### A screen of crystals of four elements for a chosen volume per atom

Here the aim was a volume per atom of 14.4 Å³, within 0.6 Å³, among 9 crystals of four elements. Each candidate was calculated in turn at the PBE level in the unnamed plane-wave code. The table below lists the known mean atomic mass of each candidate.

| candidate | mean atomic mass (u) |
|---|---|
| Na2TiMoO6 (P4/mmm) | 28.6 |
| CoNiAsP (P-3m1) | 55.9 |
| AlGa2Sb2As (P3m1) | 80.8 |
| Cd2Hg2SeS3 (P3m1) | 100.1 |
| LuYAl2O6 (P4/mmm) | 41.4 |
| LiNb2BiO6 (P4/mmm) | 49.8 |
| MgHfCu2S4 (P-3m1) | 57.3 |
| LuYAl6O12 (P1) | 30.9 |
| ZrHfSi2S2 (P4mm) | 65.0 |

Among crystals of four elements, a higher mean atomic mass has mostly gone with a larger volume per atom in earlier results. The search was guided by this relation.

We began with Cd2Hg2SeS3, whose volume per atom comes out as 27.4 Å³. With the value above the target, we turned to CoNiAsP, whose mean atomic mass is lower at 55.9 u, giving 13.2 Å³. From the last two results, a straight line meets the target at a mean atomic mass of roughly 59.6 u. Among those left, MgHfCu2S4 is nearest with 57.3 u, and its result is 21.1 Å³. With the results in hand and the search rule applied, the wanted crystal is expected to have a mean atomic mass between 55.9 u and 57.3 u. Among the candidates not yet tried, none lies in that range, and the search therefore ends here. The closest value was found for CoNiAsP, namely 13.2 Å³.